Dependence of the strain normal to the plane of ZnSiN2 (R3m) on biaxial strain in the (0001) plane

At which biaxial strain in the (0001) plane does ZnSiN2 (R3m) attain a strain normal to the plane of 1.3 %, within 0.1 %? The question was addressed by a series of PBEsol calculations in Quantum ESPRESSO. Runs can be carried out at -2.4, -1.2, +1.2 and +2.4 % and at no other settings.

The search was started at +2.4 %, where a value of −1.2 % was obtained.
As the result is too low and a crystal that is stretched in a plane usually gets thinner across it, the search was moved accordingly. With −1.2 %, 0.6 % was obtained.
A straight line through the last two runs reaches the target at about −2.6 %. The nearest available setting, −2.4 %, gave 1.3 %.
The target of 1.3 % is thereby met within the tolerance, and the search was stopped.